## Biaxial strain in the (0001) plane as a control parameter for the volume per atom of Mg2ZnO3 (P-3m1)

Calculations at the PBEsol level with VASP 6.6.1 were used to find the biaxial strain in the (0001) plane for which the volume per atom of Mg2ZnO3 (P-3m1) equals 9.608 Å³ to within 0.020 Å³. The available settings are restricted to 0, +1, +2 and +3 %.

A first run at 0 % gave 9.472 Å³. The value obtained so far was too low. Since stretching a crystal usually gives it more volume, the search moved to +2 %, which gave 9.750 Å³.

A linear estimate based on the last two results places the target near +1.0 %. The closest available setting is +1 %, at which 9.610 Å³ was obtained. The deviation from the target of 9.608 Å³ is smaller than the tolerance, and the search was stopped at this point.